The aim here is to find the biaxial strain in the (100) plane at which FeCoPt2B4 (Pm) has a volume per atom of 8.98 Å³, within 0.02 Å³. The volume per atom was calculated with LDA in the unnamed code. The setting can take only the values -1.6, -0.8, 0, +0.8 and +1.6 %, and no other values were available for the calculations.

The first run, at +0.8 %, gives 9.15 Å³. Our value is too high. We know that stretching a crystal usually gives it more volume, so the next setting to try is −0.8 %, and it yields 8.99 Å³. This is within the tolerance, so the search is complete.